A search was made for the pressure that brought the lattice parameter c of Hf2TeSe2S (P3m1) to 12.351 Å, within 0.020 Å, using calculations with PBE+D3(BJ) in VASP 6.6.1. The calculations were restricted to 0, 0.5, 1, 1.5 and 2 GPa, and no other settings were available.

Starting at 0.5 GPa, the calculation gave a value of 12.256 Å.
The current value was too low, and because pressure usually shortens the lattice parameters, the search turned to the side this implied. At 0 GPa the result was 12.360 Å.
As this was within the tolerance, the search stopped at that point.